The question was at which biaxial strain in the (110) plane the density of CuPd (CsCl type) reached 10.15 g/cm³, within 0.03 g/cm³. We answered it with PBE calculations in Quantum ESPRESSO. The available settings were -1.5, 0, +1.5 and +3 %. No others could be used.

A first run at 0 % came out at 10.33 g/cm³. Stretching a crystal usually lowers its density. The value so far was too high, so this fixed the side to search. We ran +1.5 % and obtained 10.16 g/cm³. This was within the tolerance. The search stopped.